# A search among crystals that contain lead for a chosen effective hole mass

My question here is which of 12 crystals that contain lead reaches an effective hole mass of 0.75 mₑ, with a tolerance of 0.07 mₑ. I answered it by calculating candidates one after another with PBE in SIESTA 5.4.2.

The table below gives the minimum direct gap for each candidate, as obtained in earlier calculations.

```
candidate    structure  minimum direct gap (eV)
SiGe2PbO8           P3                    1.679
SnPb4Te4Se        Imm2                    0.507
ScTaPb2S6         C2/m                    0.690
ZnPb4Te3S2          Cm                    1.217
NbAlPb2O6       P4/mmm                    0.862
ZnHg2Pb3Te6       P3m1                    0.465
Ti2Pb3O7        I4/mmm                    1.884
SrZrSnPbO6      P4/mmm                    1.737
Sc2PbSe4          Pnma                    1.361
Mg3Pb2SeS4        Imm2                    1.390
Pb3TeSeS          Imm2                    0.454
Ti2SnPbO6          R-3                    2.156
```

Among crystals that contain lead, a larger minimum direct gap has mostly gone together with a larger effective hole mass in earlier results, and I let this guide my choice. For Ti2SnPbO6, the first candidate, I obtain 1.98 mₑ. The result is above the target. Moving to a smaller minimum direct gap, I took ScTaPb2S6, at 0.690 eV, which gives 0.46 mₑ. On a linear estimate, the target corresponds to a minimum direct gap of about 0.970 eV. Among the candidates not yet tried, NbAlPb2O6 is closest with 0.862 eV. Its result is 0.48 mₑ. As the value is too low, I went on to ZnPb4Te3S2, whose minimum direct gap of 1.217 eV is larger. The calculation gives 0.85 mₑ. In all, I made four runs in this search. On the evidence of those runs and of the rule by which candidates were chosen, the crystal I was seeking should have a minimum direct gap between 0.862 eV and 1.217 eV, but no candidate left untried lies in that interval. The closest value among my results was 0.85 mₑ, obtained for ZnPb4Te3S2.